To determine the biaxial strain in the (001) plane at which Mg3ZnO4 (Cmmm) attains a band gap of 5.400 eV, within 0.020 eV, a series of HSE06@PBE calculations was carried out in GPAW. The atomic positions and cell shapes had been optimized beforehand with PBEsol. Only the settings -3, -2, -1 and 0 % can be examined, as the runs are restricted to these values.

Starting at 0 %, the calculation gives 5.288 eV.

With the first run placed at one end of the range of settings and its result too low, the remaining candidates all lay on one side, and the following run, at −1 %, gave 5.399 eV. That result falls within the tolerance, which brought the search to an end.